I have 11 crystals that contain indium to choose from, and I want one with a mean nearest-neighbour distance of 2.47 Å within 0.03 Å. I compute the mean nearest-neighbour distance for one candidate at a time, with PBEsol in the unnamed plane-wave code.

The following table lists the known mean atomic mass for each candidate.

```
candidate       structure  mean atomic mass (u)
GaInSbP              P3m1                  84.3
Ta7In               Im-3m                 172.7
NbMnInCo            F-43m                  80.4
Al3Ga2InAs6            Cm                  65.4
ScAlInN3             P3m1                  38.1
GaInN2             Pmc2_1                  53.1
Ga2InAs3           P6_3mc                  79.8
Al3Ga4InSb4As4         Pm                  78.8
Cs2InAgBr6          Fm-3m                  96.8
GaInCu2O4            C2/m                  47.0
InAu4               P-6m2                 180.5
```

Earlier results for crystals that contain indium indicate that the mean nearest-neighbour distance tends to be larger when the mean atomic mass is higher, so I chose candidates with this in mind.

The first candidate is Cs2InAgBr6, with a mean nearest-neighbour distance of 2.93 Å. Since the result is too high, I moved to ScAlInN3, whose mean atomic mass is lower at 38.1 u. The result is 2.17 Å. From a linear estimate over the last two runs, the mean atomic mass should be about 61.3 u. The closest remaining candidate is Al3Ga2InAs6 at 65.4 u, which gives 2.46 Å. I therefore ended the search here, since this is the crystal I set out to find.